Which share of Se replaced by S gives Sn3PbSe4 (Pm-3m) a mean nearest-neighbour distance of 2.967 Å? A deviation of up to 0.005 Å is accepted. The mean nearest-neighbour distance is calculated with PBEsol in the unnamed plane-wave code. The available settings are 0, 25, 50, 75 and 100 %. No others can be computed.

A first calculation at 75 % gives 2.918 Å. The result lies below the target. Which way to move is not yet clear, so a second run follows at 100 %. It gives 2.891 Å.

Assuming a straight line through the last two runs, the target falls at about 30 %. The nearest setting, 25 %, gives 2.965 Å. The target is 2.967 Å, and this result lies within the tolerance. We stop here.